MgSn5O6 (P4mm): adjusting the biaxial strain in the (001) plane to set the mean nearest-neighbour distance

To find the biaxial strain in the (001) plane at which MgSn5O6 (P4mm) has a mean nearest-neighbour distance of 2.1950 Å (within 0.0010 Å), I ran PBE+D3(BJ) calculations in VASP. The set of possible settings is fixed: -0.8, 0, +0.8 and +1.6 %.

Starting at 0 %, the result is 2.1770 Å. So far the value is too low. The next setting follows from the fact that stretching a crystal usually moves its atoms apart, which points to +0.8 %. Its result is 2.1858 Å. Drawing a straight line through the last two results gives roughly +1.64 %. The next run is at +1.6 %, the nearest available setting, and gives 2.1948 Å. The value is acceptably close to 2.1950 Å, so no further runs are needed.

The table below lists every run from the steps above in chronological order.

<table>
<tr><th>strain (%)</th><th>mean nearest-neighbour distance (Å)</th></tr>
<tr><td>0</td><td>2.1770</td></tr>
<tr><td>0.8</td><td>2.1858</td></tr>
<tr><td>1.6</td><td>2.1948</td></tr>
</table>